For TiBrN (Pmmn), we vary the biaxial strain in the (001) plane until the band gap matches 0.93 eV to within 0.01 eV, calculated with LDA+U in Quantum ESPRESSO 7.5. These calculations start from structures relaxed with PBE+D3(BJ). Calculations are available only at -1.5, -0.75, 0, +0.75 and +1.5 %.

We start at −0.75 % and obtain 0.97 eV.

This is too high, and one run does not show which direction lowers it. A second run at 0 % gives 0.93 eV. This lies within the tolerance, and the search ends after two runs.